## A target band gap among crystals of space group R3m

The task is to find which of 10 crystals of space group R3m has a band gap of 1.512 eV, within 0.050 eV. The band gap is calculated with PBE0 in VASP 6.6.1, one candidate at a time. All crystal structures were first relaxed with a different method, namely PBE+D3(BJ), and then used in these calculations.

Before any calculation, we have the mean atomic mass of each candidate, as listed below.

```
candidate  mean atomic mass (u)
Mg2PBr                       40
BiSbTe2Se                   133
GePbAsP                      96
LiHO                          8
NaYI2F2                      67
Mg2AsBr                      51
VBiC2                        71
ScSbTeSe2                    90
Mg2SbBr                      63
Bi3SbTe6                    151
```

The choice is guided by what earlier results show for crystals of space group R3m: a higher mean atomic mass usually comes with a smaller band gap. The search starts with Mg2SbBr. Its band gap is 0.969 eV. The value falls short, so we pick Mg2AsBr, whose mean atomic mass is lower at 51 u. It yields 1.494 eV. This crystal is therefore the one we were looking for.